Searching among crystals of space group C2 for a chosen shear modulus

Which of 8 crystals of space group C2 comes to a shear modulus of 31.6 GPa, within 2.0 GPa, is found by calculating the candidates one after another with GFN1-xTB in tblite 0.8.0. Earlier calculations already provide the mean nearest-neighbour distance of each candidate, as listed below.

| candidate | mean nearest-neighbour distance (Å) |
|---|---|
| Al4GaInAs2P4 | 2.411 |
| Al5As2P3 | 2.388 |
| Al2Ga3InP6 | 2.407 |
| Al2Ga2SbAsP2 | 2.416 |
| Al2Ga4SbAs4P | 2.456 |
| ZrTi5C2N2 | 2.049 |
| Si3Ge5Sn2C10 | 1.961 |
| Al2Ga2SbAs3 | 2.452 |

Earlier results for crystals of space group C2 show that those with a larger mean nearest-neighbour distance mostly have a lower shear modulus. This trend guides the choice among the candidates.

We start with ZrTi5C2N2. Its shear modulus is 78.8 GPa. This is too high, so the next candidate should have a larger mean nearest-neighbour distance: Al2Ga3InP6, with 2.407 Å. It gives 36.3 GPa. A linear estimate from the two latest results suggests a mean nearest-neighbour distance of roughly 2.447 Å. Among those not yet tried, Al2Ga2SbAs3 is nearest, with 2.452 Å. Its result is 24.9 GPa. Joining the last two results with a straight line points to a mean nearest-neighbour distance near 2.426 Å. The closest remaining candidate is Al2Ga2SbAsP2, at 2.416 Å, which yields 30.7 GPa. This result is within the tolerance, and so this crystal is the answer to the search.